### Screening crystals of space group P4mm for a target minimum optical phonon frequency

We look among 10 crystals of space group P4mm for one with a minimum optical phonon frequency of 92 cm⁻¹, within 2 cm⁻¹. The minimum optical phonon frequency is calculated for one candidate at a time, with PBEsol in Quantum ESPRESSO 7.5. The table lists the bulk modulus of each candidate, taken from earlier calculations.

<table>
<tr><th>candidate</th><th>bulk modulus (GPa)</th></tr>
<tr><td>BaTaNO2</td><td>146</td></tr>
<tr><td>ZrTi2NbN4</td><td>292</td></tr>
<tr><td>Ba2ZrTiO6</td><td>151</td></tr>
<tr><td>Al3CoNiRu</td><td>192</td></tr>
<tr><td>CaNbNO2</td><td>102</td></tr>
<tr><td>Ba2HfTiO6</td><td>155</td></tr>
<tr><td>YSc2InN4</td><td>182</td></tr>
<tr><td>ZrHfTi2N4</td><td>274</td></tr>
<tr><td>NaTi2BiO6</td><td>80</td></tr>
<tr><td>ScAl2InN4</td><td>208</td></tr>
</table>

This trend holds for crystals of space group P4mm in earlier results: a higher bulk modulus mostly means a higher minimum optical phonon frequency. It guides the next choice. The first candidate is Ba2ZrTiO6. Its minimum optical phonon frequency comes out at 89 cm⁻¹. Since the value is too low, we try Ba2HfTiO6. Its bulk modulus of 155 GPa is higher. The result is 92 cm⁻¹. This is the crystal sought. In total, two runs were made.